Selection of a crystal by shear modulus from crystals that contain niobium

To find which of 10 crystals that contain niobium reaches a shear modulus of 66.18 GPa to within 4.00 GPa, candidates were calculated in turn using PET-OMat-S as implemented in UPET 0.3.1. The volume per atom of each candidate is known from earlier calculations and is listed in the following table.

```
candidate           volume per atom (Å³)
TaNbNi6 (P4/mmm)                  12.451
TaNb3Co12 (P4/mmm)                12.076
TaNbCN (Pmma)                     11.037
HfTa4NbC4 (C2/m)                  13.182
NbCoRuMo (Pmmm)                   14.532
NbInNi2 (P4/mmm)                  15.456
NbInBi (Cc)                       24.137
Nb2GaRh (Pmmm)                    16.240
HfNb2WSi4 (Pm)                    15.624
Nb5Ag3 (C2/m)                     18.196
```

The choice was guided by earlier results for crystals that contain niobium, in which a larger volume per atom usually accompanied a lower shear modulus.

1. For TaNbCN, the first crystal calculated, the shear modulus is 148.53 GPa.
2. The result lies above the target, and the search moves to a larger volume per atom. For Nb5Ag3 (18.196 Å³) the calculation yields 34.19 GPa.
3. A straight line through the last two results puts the target at a volume per atom of about 16.193 Å³. Of the remaining candidates, Nb2GaRh comes closest with 16.240 Å³, and it gives 68.26 GPa.

This crystal is therefore the one that was sought, and the search ended there.